# Pressure and the change in volume per atom of MoSi2 (I4/mmm)

We search for the pressure that brings the change in volume per atom of MoSi2 (I4/mmm) to −1.4 % within 0.1 %, using PET-OMAD-S in UPET 0.3.1. We can run calculations only at 1.5, 3, 4.5 and 6 GPa.

At 1.5 GPa, the first run yields −0.7 %. The search opens at the extreme end of the range, and the result there is too high. That leaves settings on one side only. We run 3 GPa next and obtain −1.4 %. The result lies within the tolerance, which ends the search after two runs.